# Matching the maximum zone-centre phonon frequency without LO shift of Sc3AlN4 (Pmmm) to a target through the biaxial strain in the (100) plane

Question: which biaxial strain in the (100) plane gives Sc3AlN4 (Pmmm) a maximum zone-centre phonon frequency without LO shift of 686 cm⁻¹, to within 1 cm⁻¹? Runs with Quantum ESPRESSO 7.5 at the PBEsol level settle it. Runs are available only at -0.75, 0, +0.75 and +1.5 %.

Starting at +0.75 %, we obtain 675 cm⁻¹. Since the value is too low and one run leaves the direction open, we test +1.5 % and get 670 cm⁻¹.

A straight line through the last two runs reaches the target near -0.90 %. The nearest available setting, -0.75 %, gives 685 cm⁻¹. The result is within tolerance, which ends the search after three runs.